**Which of the crystals of four elements has the maximum zone-centre phonon frequency without LO shift we are after**

Which of the 11 crystals of four elements has a maximum zone-centre phonon frequency without LO shift of 684.83 cm⁻¹, give or take 20.00 cm⁻¹? I checked one candidate at a time with PET-OMat-S calculations in UPET. I have listed the mean nearest-neighbour distance for every candidate below, as known from earlier calculations.

```
candidate           mean nearest-neighbour distance (Å)
Fe4CoNi2Pt (P4mm)                                  2.49
ZrHfSiGe (P2_1/m)                                  2.64
ZrTi2CoSi4 (Pmm2)                                  2.46
ZrHf2TiN4 (C2/m)                                   2.22
ZnCd5Te4Se2 (P3m1)                                 2.74
TaNb2VO8 (Cmm2)                                    2.02
BaSrZnAs2 (P3m1)                                   2.92
TaNiIr2Si4 (Pm)                                    2.37
Zr2ZnInNi (Cmmm)                                   2.64
Al2InAsN2 (P3m1)                                   2.06
Ca2MgHgPd (Imm2)                                   2.94
```

Earlier results for crystals of four elements show that those with a larger mean nearest-neighbour distance mostly have a lower maximum zone-centre phonon frequency without LO shift, so I used that to guide the choice. I started with Ca2MgHgPd, which gave 240.89 cm⁻¹. The value was below the target. Going to a smaller mean nearest-neighbour distance meant ZrHf2TiN4, at 2.22 Å, which gave 545.83 cm⁻¹. To bring the value up, I chose TaNb2VO8, with a smaller mean nearest-neighbour distance of 2.02 Å, and it gave 711.22 cm⁻¹. Drawing a straight line through the last two points suggests a mean nearest-neighbour distance of roughly 2.05 Å. The closest remaining candidate is Al2InAsN2, at 2.06 Å, which gave 691.41 cm⁻¹. This one fits, and the search ended after four runs.